Out of 15 films with (111) faces, one is sought whose minimum direct gap equals 3.74 eV within 0.20 eV. The minimum direct gap is computed candidate by candidate with PBEsol in Quantum ESPRESSO 7.5.

The mean nearest-neighbour distance of every candidate is known from earlier calculations. The following table collects these values.

```json
[
  {"candidate": "KNa3O2(111)", "crystal structure": "–", "film": "13 Å, K at the surface", "mean nearest-neighbour distance (Å)": 2.42},
  {"candidate": "PbF2(111)", "crystal structure": "fluorite", "film": "13.6 Å", "mean nearest-neighbour distance (Å)": 2.47},
  {"candidate": "BaCl2(111)", "crystal structure": "fluorite", "film": "12.5 Å", "mean nearest-neighbour distance (Å)": 3.12},
  {"candidate": "Li2O(111)", "crystal structure": "–", "film": "13 Å, Li at the surface", "mean nearest-neighbour distance (Å)": 1.98},
  {"candidate": "Si3Cl(111)", "crystal structure": "–", "film": "9 Å, H-capped, Cl at the surface", "mean nearest-neighbour distance (Å)": 2.21},
  {"candidate": "Ag8SeO3(111)", "crystal structure": "–", "film": "11 Å, Se at the surface", "mean nearest-neighbour distance (Å)": 2.09},
  {"candidate": "Cs2SnCl6(111)", "crystal structure": "Fm-3m", "film": "17.9 Å", "mean nearest-neighbour distance (Å)": 2.71},
  {"candidate": "Na3AgO2(111)", "crystal structure": "–", "film": "13 Å, Ag at the surface", "mean nearest-neighbour distance (Å)": 2.39},
  {"candidate": "Li2S(111)", "crystal structure": "antifluorite", "film": "16.4 Å", "mean nearest-neighbour distance (Å)": 2.43},
  {"candidate": "CaClF(111)", "crystal structure": "–", "film": "8 Å, F at the surface", "mean nearest-neighbour distance (Å)": 2.77},
  {"candidate": "Na2Li8O5(111)", "crystal structure": "–", "film": "13 Å, Na at the surface", "mean nearest-neighbour distance (Å)": 2.00},
  {"candidate": "Mg2Sn(111)", "crystal structure": "antifluorite", "film": "7.8 Å", "mean nearest-neighbour distance (Å)": 2.86},
  {"candidate": "CaICl(111)", "crystal structure": "–", "film": "8 Å, I at the surface", "mean nearest-neighbour distance (Å)": 2.96},
  {"candidate": "Mg3P2(111)", "crystal structure": "Pn-3m", "film": "6.9 Å", "mean nearest-neighbour distance (Å)": 2.51},
  {"candidate": "SrF2(111)", "crystal structure": "fluorite", "film": "9.9 Å", "mean nearest-neighbour distance (Å)": 2.47}
]
```

Among films with (111) faces, the mean nearest-neighbour distance and the minimum direct gap mostly rise together, according to earlier results. The search uses this relation.

The search starts with SrF2(111), which gives 6.54 eV.

The target lies below this value. The next crystal should have a smaller mean nearest-neighbour distance, and Na2Li8O5(111), at 2.00 Å, is chosen. Its result is 0.18 eV.

A straight line through the last two results puts the target at a mean nearest-neighbour distance of about 2.26 Å. Of the remaining candidates, Si3Cl(111) comes nearest, with 2.21 Å. It gives 1.45 eV.

Since the result is too low, a candidate with a larger mean nearest-neighbour distance is chosen. Li2S(111) has a mean nearest-neighbour distance of 2.43 Å and gives 3.61 eV.

This is the crystal that was looked for. No further candidate needs to be examined.